Selection of a crystal by minimum direct gap from crystals that contain tin

Which of 11 crystals that contain tin comes to a minimum direct gap of 0.4 eV, within 0.1 eV, was determined through successive HSE06@PBE calculations in GPAW, one candidate per run. The atomic positions and cell shapes had been optimized beforehand with PBEsol.

The table below gives the known mean atomic mass of every candidate.

\begin{tabular}{lrr}
\hline
candidate & structure & mean atomic mass (u) \\
\hline
Si3SnO8 & Immm & 27.58 \\
SnF2 & P4\_12\_12 & 52.24 \\
HfGe2SnO8 & I-4 & 47.54 \\
Mg2SiSnO6 & Cc & 29.14 \\
Cs2SnBr6 & Fm-3m & 95.99 \\
WSnO5 & I4mm & 54.65 \\
NaSnP & P6\_3mc & 57.56 \\
MgHgSnSe2S2 & C2 & 80.81 \\
Ge5SnTe6 & Pm & 103.95 \\
GeSnO4 & P-4m2 & 42.56 \\
GeSn3O8 & I-42m & 46.40 \\
\hline
\end{tabular}

For crystals that contain tin, earlier calculations indicate that the minimum direct gap is mostly smaller where the mean atomic mass is higher. The search made use of this. For GeSnO4, the first crystal calculated, the minimum direct gap is 2.5 eV. The value being too high, the search turns to MgHgSnSe2S2, which has a higher mean atomic mass (80.81 u). Its calculated value is 2.1 eV. As the value is above the target, Ge5SnTe6 is chosen next for its higher mean atomic mass of 103.95 u, and it gives 0.4 eV. This crystal is therefore the one that was sought, and the search ended there.